At which strain along [11-20] under uniaxial stress does the minimum direct gap of MoTe2 (P6_3/mmc) come to 0.94 eV? The tolerance is 0.01 eV. To answer this, I ran MS2 calculations in GPAW. The atomic positions and cells were relaxed with r2SCAN+rVV10 beforehand. Results can be computed for -2, -1, 0, +1 and +2 %, but not for any other setting.

The first calculation is at +1 %. The result is 0.98 eV. So far the value is too high. A single run cannot show the direction. The next run is at 0 %. It gives 1.01 eV. Following a straight line through the last two points, the target lies near +2.3 %. The next run is therefore at +2 %. It gives 0.94 eV. The result matches 0.94 eV within the tolerance. So the search stops after three runs.